Screening crystals that contain palladium for a given maximum zone-centre phonon frequency without LO shift

The aim is to find, among 12 crystals that contain palladium, one whose maximum zone-centre phonon frequency without LO shift equals 444.1 cm⁻¹ within 10.0 cm⁻¹. Candidates are calculated one at a time with LDA, using Quantum ESPRESSO. The following table lists the mean nearest-neighbour distance of the candidates, taken from earlier calculations.

| candidate | structure | mean nearest-neighbour distance (Å) |
|---|---|---|
| ZrPdGe | half-Heusler | 2.62 |
| PdPtSi | half-Heusler | 2.44 |
| Li2AgPd | Heusler | 2.56 |
| Li2AuPd | Heusler | 2.54 |
| HfPdSn | half-Heusler | 2.70 |
| Cd3Pd2 | P-3m1 | 2.68 |
| Na2PdC2 | P-3m1 | 1.92 |
| FePd | CsCl type | 2.57 |
| Li2CdPd | Heusler | 2.61 |
| SrPd5 | P6/mmm | 2.72 |
| HfGaPd2 | Heusler | 2.72 |
| HfInPd2 | Heusler | 2.79 |

Among crystals that contain palladium, a larger mean nearest-neighbour distance mostly goes with a lower maximum zone-centre phonon frequency without LO shift, according to earlier results. The search uses this trend.

The first candidate is ZrPdGe, with a calculated maximum zone-centre phonon frequency without LO shift of 226.2 cm⁻¹. To raise the result, we select Li2AuPd, with a smaller mean nearest-neighbour distance of 2.54 Å. Its value is 454.9 cm⁻¹. The linear estimate from the last two results places the target near a mean nearest-neighbour distance of 2.54 Å. The closest remaining candidate is Li2AgPd, at 2.56 Å, which yields 439.8 cm⁻¹. This crystal meets the target, and no further candidates are examined.